**A target minimum direct gap among crystals of space group C2/m that contain tellurium**

Among 8 crystals of space group C2/m that contain tellurium, we looked for one with a minimum direct gap of 1.161 eV, allowing 0.080 eV, and evaluated the candidates one by one with PBE in CP2K. Before the calculations, the structures were relaxed with a different method, PBEsol. We already had the mean atomic mass of each candidate, listed here.

| candidate | mean atomic mass (u) |
|---|---|
| Sr2PtTeO6 | 59.4 |
| Pb7Te6Se | 163.9 |
| K2BiSbTe4 | 114.9 |
| Pb5TeSe4 | 147.9 |
| CdPb3Te4 | 155.6 |
| Pb4TeSe3 | 149.2 |
| Pb6TeSe2S3 | 135.4 |
| Sr2MgTeO6 | 42.3 |

Earlier results for crystals of space group C2/m that contain tellurium show that those with a higher mean atomic mass mostly have a smaller minimum direct gap, which guides the choice among these candidates.

The search began with Sr2MgTeO6, with a result of 2.380 eV. The value is above the target, and the next candidate therefore has a higher mean atomic mass. For K2BiSbTe4, with 114.9 u, the result is 1.351 eV. A straight line through the last two results puts the target at a mean atomic mass of about 128.3 u. Of the remaining candidates, Pb6TeSe2S3 (135.4 u) comes nearest, and it gives 0.336 eV. Taken together, the results so far and the rule guiding the search place the wanted crystal at a mean atomic mass between 114.9 u and 135.4 u, but none of the remaining untried candidates falls in that range. The closest result was that of K2BiSbTe4, at 1.351 eV, so the search ends here after three runs without a match.